So for Ba3Sn2Te7 (I4/mmm), we're looking for the pressure where the volume per atom comes out at 36.354 Å³, within 0.100 Å³. The runs are MACE-MPA-0, done in MACE 0.3.16. The choices are 0, 0.5, 1 and 2 GPa. Those are the only settings we can run.

Let's begin at 0 GPa. We get 38.513 Å³. Our value is too high. Because pressure lowers the volume per atom, the next step is 1 GPa. It gives 37.322 Å³. A linear estimate from the last two runs says about 1.81 GPa. Closest available is 2 GPa. It gives 36.294 Å³. That is within the tolerance. We stop here.